## Locating a crystal with a specified maximum zone-centre phonon frequency without LO shift among crystals of space group P-3m1

Of 13 crystals of space group P-3m1, the aim was to identify one with a maximum zone-centre phonon frequency without LO shift of 288 cm⁻¹, to within 20 cm⁻¹. The maximum zone-centre phonon frequency without LO shift was obtained with PET-MAD-S 1.6 in UPET, candidate by candidate. Values of the bulk modulus for all candidates came from earlier calculations and are shown below.

| candidate | bulk modulus (GPa) |
|---|---|
| In2CuAu | 77 |
| Ca2NF | 72 |
| AgAuSn2 | 64 |
| YCd2Ge2 | 65 |
| Zr6CN5 | 212 |
| Sc2InN3 | 194 |
| Al6CuPt2 | 114 |
| TaNbN2 | 261 |
| Ti6CN5 | 252 |
| Zr3C2 | 119 |
| BaCa2Sb2 | 31 |
| P3Se2S | 85 |
| BaSrMg4As4 | 47 |

The choice was guided by earlier results for crystals of space group P-3m1, in which a higher bulk modulus mostly went with a higher maximum zone-centre phonon frequency without LO shift.

The search began with AgAuSn2, which gave 170 cm⁻¹. As the result lay below the target, Zr3C2 was taken next for its higher bulk modulus of 119 GPa, and it gave 572 cm⁻¹. A straight line through the last two results placed the target at a bulk modulus of about 80 GPa. Of the remaining candidates, In2CuAu came nearest, with 77 GPa, and gave 199 cm⁻¹. The last two results, joined by a straight line, pointed to a bulk modulus of about 87 GPa. The nearest remaining candidate, P3Se2S with 85 GPa, gave 253 cm⁻¹. This was too low, so a crystal with a higher bulk modulus was tried next: Al6CuPt2, with a bulk modulus of 114 GPa. It gave 291 cm⁻¹. This crystal met the target within the tolerance, which concluded the search after five runs.